**Biaxial strain in the (001) plane as a control on the density of Ga3Fe (P4_2/mnm)**

Calculations with r2SCAN in VASP 6.6.1 are used to determine the biaxial strain in the (001) plane at which Ga3Fe (P4_2/mnm) has a density of 6.96 g/cm³, to within 0.01 g/cm³. Calculations are available only at the following settings: -1, 0, +1 and +2 %.

The first run, at 0 %, gives 7.09 g/cm³.
The current value is too high, and the physics offers a clear guide here: stretching a crystal usually lowers its density. Following this, the search turns to +2 %, where the value is 6.96 g/cm³.
With the result now inside the tolerance, the search ends. It required two runs in all.